This search concerns ZnO (zinc blende) and its electron affinity. The target is 4.602 eV, with a tolerance of 0.010 eV. The setting to vary is the thickness of a film with (110) faces, and the runs use TPSS in VASP 6.6.1. The structures used here were not relaxed with the same method. Their relaxation had been done with r2SCAN. The only settings that can be computed are 6.4, 8, 9.7 and 11.3 Å.

We begin with a run at 6.4 Å. This gives 4.394 eV.
The first run was made at a setting at one end of the range, and its value was too low, so only settings on one side remain. The next run therefore uses 9.7 Å, which gives 4.601 eV.
This is within the tolerance of the target. The search stops here.